The task is to find, among 10 films with (010) faces, a crystal whose band gap is 3.905 eV, to within 0.200 eV. Each candidate is calculated in turn with r2SCAN+D3(BJ)-ATM in the unnamed code. Each candidate's mean nearest-neighbour distance has been calculated before, and the values are summarised below.

| candidate | crystal structure | film | mean nearest-neighbour distance (Å) |
|---|---|---|---|
| Nb2Se3(010) | P2_1/m | 6.9 Å | 2.4826 |
| NbVO5(010) | Cm | 3.7 Å | 1.7367 |
| ZnHg2Te2S(010) | – | 13 Å, S at the surface | 2.5407 |
| YNbO4(010) | C2/c | 10.9 Å | 1.9279 |
| Nb2AsP(010) | Pc | 4.8 Å | 2.5139 |
| LaTaO4(010) | P2/c | 11.3 Å | 1.9791 |
| Al2SiGeO7(010) | Cm | 7.8 Å | 1.7122 |
| In2O3(010) | Pbcn | 8.3 Å | 2.1001 |
| SiGeO4(010) | P2_1/c | 10.9 Å | 1.7610 |
| RuPSe(010) | P2_1/c | 8.9 Å | 2.3183 |

Earlier results for films with (010) faces show that those with a larger mean nearest-neighbour distance mostly have a smaller band gap, and this guides the choice of candidates.

1. Our first choice is ZnHg2Te2S(010), and its band gap turns out to be 0.539 eV.
2. As the value falls short of the target, a crystal with a smaller mean nearest-neighbour distance is chosen next. This is YNbO4(010), at 1.9279 Å, and the result is 3.946 eV.

With this result the search ends: this crystal is the one that was looked for.